Using MACE with MACE-MPA-0, we calculate the substitution energy of 8 silicon-doped crystals that contain tellurium one by one until one comes to 1.08 eV, within 0.05 eV.

For each candidate, the distance to the site's neighbours is known from earlier calculations and is shown below.

| candidate | crystal structure | defect | mean distance to neighbours (Å) |
|---|---|---|---|
| MnPTe3 | – | Si-doped, sheet, cell of 30 atoms | 2.44 |
| GaIn2Te2Se | P3m1 | Si-doped, cell of 24 atoms | 2.82 |
| Ga2Te3 | I4_1md | Si-doped, cell of 30 atoms | 2.56 |
| AlCuTeS | I2_12_12_1 | Si-doped, cell of 32 atoms | 2.41 |
| InCdSbTe | R3m | Si-doped, cell of 28 atoms | 2.59 |
| Sb2Te2S | – | Si-doped, sheet, cell of 30 atoms | 2.96 |
| ZnGa2Te4 | I-4 | Si-doped, cell of 35 atoms | 2.57 |
| BeTe | zinc blende | Si-doped, cell of 54 atoms | 2.33 |

In earlier results for silicon-doped crystals that contain tellurium, the distance to the site's neighbours and the substitution energy mostly moved in opposite directions, with a larger distance to the site's neighbours matching a lower substitution energy. This informs which candidate comes next. Starting with Si-doped GaIn2Te2Se, we obtain 1.01 eV. The result falls short of the target. We move to a smaller distance to the site's neighbours and take Si-doped InCdSbTe (2.59 Å), which yields 1.05 eV. This is within the tolerance, so this crystal is the one sought.